## Steering CsW3O9 (P6/mmm) towards a target lattice parameter a through the pressure

Our target is a lattice parameter a of 7.51 Å for CsW3O9 (P6/mmm), within 0.01 Å, and the setting to vary is the pressure. Each run is a PET-OMat-S calculation in UPET 0.3.1. The calculations can only be run at a fixed set of settings, however: 0, 2.5, 5, 7.5 and 10 GPa.

Starting at 0 GPa, we obtain 7.55 Å.

At this point the value is too high. It is well established that pressure usually shortens the lattice parameters, so 2.5 GPa is the sensible next step. It gives 7.51 Å.

The result is within the tolerance, so the search finishes after two runs.